### Finding the uniaxial strain along z that gives Cu2ZnSnS4 (I-4) the wanted pressure

Calculations with the unnamed plane-wave code at the PBEsol level are employed to determine the uniaxial strain along z at which the pressure of Cu2ZnSnS4 (I-4) equals 1.23 GPa within 0.10 GPa. Only the settings -3, -2.25, -1.5 and -0.75 % are accessible to the calculations, which restricts the comparison to these points.

At -3 %, the initial calculation yields 2.59 GPa. The result so far was too high, and since stretching a crystal lowers the pressure in it, the next run used -2.25 %, which gave 1.90 GPa.

A straight line through the last two runs reaches the target at about -1.52 %, and the nearest available setting, -1.5 %, gives 1.24 GPa. This value is within the tolerance of the target, so no further runs were needed, and the search was complete after three runs.

Taken together, these calculations are summarized below in the order in which they were made.

| strain (%) | pressure (GPa) |
|---|---|
| -3 | 2.59 |
| -2.25 | 1.90 |
| -1.5 | 1.24 |